Question: at which thickness of a film with (10-10) faces does the mean nearest-neighbour distance of AlN (wurtzite) reach 1.851 Å, within 0.003 Å? Calculations with PBE in GPAW answer it. Only the following settings are available: 5.4, 8.1, 10.8 and 13.5 Å.

The first run is at 8.1 Å. It gives 1.836 Å.

This is too low. One run does not show the direction. A second run at 10.8 Å gives 1.853 Å.

That meets the tolerance, and the search stops after two runs.